# Search over biaxial strain in the (110) plane for a target volume per atom of SiC (zinc blende)

For SiC (zinc blende), the biaxial strain in the (110) plane was sought at which the volume per atom equalled 10.040 Å³ to within 0.010 Å³. The volume per atom was calculated with Tersoff using LAMMPS. Runs were possible only at the following settings: 0, +0.5, +1 and +1.5 %.

A first calculation was carried out at +1 % and gave 9.954 Å³.

The current value was too low, and because stretching a crystal usually gives it more volume, the search turned to the side this implied. At +1.5 % the result was 10.033 Å³. This met the target of 10.040 Å³ within the tolerance, and no further runs were made.